Finding the shear strain ε_xy that gives PbF2 (fluorite) the wanted shortest interatomic distance

This entry tracks the search for the shear strain ε_xy that brings the shortest interatomic distance of PbF2 (fluorite) to 2.543 Å, within 0.001 Å, using PBEsol calculations in the unnamed plane-wave code. The available runs cover 0, +0.29, +0.57, +0.86, +1.14, +1.43 and +2 %, and nothing in between or beyond.

At 0 %, the first result is 2.554 Å. An extreme setting was tried first. The value there is too high. Only one direction is left open. Setting +0.29 % is run next. It yields 2.551 Å.

Going by a straight line through the last two runs, the target should be at about +1.06 %. Running at the nearest setting, +1.14 %, gives 2.543 Å. That is within the tolerance, so the search stops here.